This search determines the pressure that gives Mn3CoSi4 (R3) a mean nearest-neighbour distance of 2.292 Å within 0.001 Å. Each run is a CHGNet 0.3.0 calculation in the chgnet package. Results can be obtained for 0, 2, 4 and 8 GPa, and for no setting in between or beyond.

A first run at 0 GPa yields 2.318 Å. The next run uses 2 GPa and gives 2.315 Å. It was chosen because the value so far is too high and pressure usually brings the atoms closer together. Moving further in the same direction to 8 GPa gives 2.292 Å. This run is within the tolerance. No further settings are tried.